### Searching crystals that contain manganese for a target Fermi velocity

I looked for a crystal among 10 crystals that contain manganese with a Fermi velocity of 3.318 ×10⁵ m/s, give or take 0.100 ×10⁵ m/s. Each candidate was calculated in turn with PBE in FLEUR. The crystal structures were relaxed with PBEsol before these calculations. This table gives the mean atomic mass of each candidate, known before the search.

| candidate | mean atomic mass (u) |
|---|---|
| Ti2MnIr (P4/mmm) | 85.7 |
| Ti2MnRh (P4/mmm) | 63.4 |
| MnInNiIr (F-43m) | 105.2 |
| MnGaPt2 (Heusler) | 128.7 |
| MnPdTe2 (P-3m1) | 104.1 |
| MnCoSb (half-Heusler) | 78.5 |
| MnFeNiPt (P2/m) | 91.1 |
| MnWC2 (Amm2) | 65.7 |
| Ti2MnCo (P4/mmm) | 52.4 |
| MnHgTe2 (P-3m1) | 127.7 |

Earlier results for crystals that contain manganese show that those with a higher mean atomic mass mostly have a higher Fermi velocity. I used this to guide the choice.

For MnGaPt2, the first one I calculated, the Fermi velocity is 6.145 ×10⁵ m/s.

Above the target, so I went to a lower mean atomic mass. MnWC2 (65.7 u) gives 3.903 ×10⁵ m/s.

That is too high, so next is a crystal with a lower mean atomic mass: Ti2MnCo, with 52.4 u. It gives 2.606 ×10⁵ m/s.

A straight line through the last two results puts the target at a mean atomic mass of about 59.7 u. The nearest candidate left is Ti2MnRh (63.4 u), and it gives 3.346 ×10⁵ m/s.

This crystal fits the target within the tolerance, and I stopped the search after four runs.